The target is a uniaxial stress of 0.25 GPa for Cs3ZnCl5 (I4/mcm), with a tolerance of 0.05 GPa. The setting varied is strain along [110] under uniaxial stress. Each run is a PBEsol calculation in VASP 6.6.1. No setting other than -3, -1.5, +1.5 and +3 % is open for a run.

The first run, at +3 %, gives 0.48 GPa.
The last result was too high. The choice of the next setting follows from the fact that more stretching needs more tensile stress. That setting is +1.5 %. It yields 0.25 GPa.
The result meets the target within the tolerance. No further runs are needed.